# HfWN2 (P-6): finding the share of Hf replaced by Zr that gives the wanted density

At which share of Hf replaced by Zr does the density of HfWN2 (P-6) come to 11.8 g/cm³, within 0.2 g/cm³? We run BEEF-vdW calculations in VASP to find out. At present the workflow accepts just the settings 0, 33.3, 66.7 and 100 %.

We begin with a run at 0 %, which gives 13.8 g/cm³.

At the outermost setting the first run gives a value that is too high. The remaining candidates all lie on one side, and the next run, with 33.3 %, gives 12.7 g/cm³.

A linear estimate from the last two runs puts the target near 61 %. We run the nearest available setting, 66.7 %, and get 11.7 g/cm³.

This falls within the tolerance, which completes the search in three runs.